# Search over pressure for a chosen minimum direct gap of CaZn2As2 (P-3m1)

The aim was to find the pressure at which the minimum direct gap of CaZn2As2 (P-3m1) reached 0.596 eV, within 0.010 eV. This was determined by calculations with WC in Quantum ESPRESSO. Structural relaxation had been carried out earlier with a different method, PBEsol. Only the settings 0, 2, 4 and 6 GPa were open to calculation.

Starting at 4 GPa, the calculation returned 0.538 eV. The result was too low, and by itself it could not show the direction to take. A run at 0 GPa followed and gave 0.398 eV. From the last two runs, a linear estimate placed the target at roughly 5.7 GPa. The nearest setting available was 6 GPa, which gave 0.599 eV. This was within the tolerance, and the search ended.